**MgTiCo6C2 (P4/mmm): strain along [100] under uniaxial stress required for a given volume per atom**

Calculations with MACE-MPA-0 in MACE are used to find the strain along [100] under uniaxial stress at which the volume per atom of MgTiCo6C2 (P4/mmm) equals 10.526 Å³ to within 0.010 Å³. The available settings are limited to -2, -1, 0, +1 and +2 %, and no runs are possible in between.

The first run, at 0 %, gives 10.583 Å³. Status: the value is too high. It is known that stretching a crystal usually gives it more volume. Setting -2 % lies on the side this indicates, and its result is 10.475 Å³. Fitting a straight line to the last two results puts the target near -1.1 %. A run at -1 %, the nearest available setting, yields 10.528 Å³. This is within tolerance of the target, and the search ends.